Picking a crystal by maximum zone-centre phonon frequency without LO shift from among crystals that contain bismuth

The question here is which of 9 crystals that contain bismuth has a maximum zone-centre phonon frequency without LO shift of 102 cm⁻¹, within 10 cm⁻¹. We calculate the maximum zone-centre phonon frequency without LO shift one candidate at a time with PBEsol in GPAW 26.7.0. The table below gives the mean atomic mass of each candidate, which we know in advance.

```
candidate	mean atomic mass (u)
Bi3Sb (R3m)	187.17
YPbBi2 (P4/mmm)	178.52
Ca2BiSbO6 (C2/m)	50.69
AlTlBi2 (P4/mmm)	162.33
LiBi (P4/mmm)	107.96
Mg2CdBi2 (P-3m1)	115.80
MgAgBi (half-Heusler)	113.72
Cs2CuBiF6 (Fm-3m)	65.23
CoCuSnBi (P3m1)	112.54
```

Earlier results give a useful rule for crystals that contain bismuth: where the mean atomic mass is higher, the maximum zone-centre phonon frequency without LO shift is mostly lower. We let this guide the choice.

Starting with Cs2CuBiF6, the maximum zone-centre phonon frequency without LO shift is 377 cm⁻¹. The result exceeds the target, so a higher mean atomic mass is needed. Mg2CdBi2 has 115.80 u and gives 203 cm⁻¹. The result exceeds the target. The next choice, AlTlBi2, has a higher mean atomic mass of 162.33 u and gives 102 cm⁻¹. That settles it: this is the crystal we were looking for, found after three runs.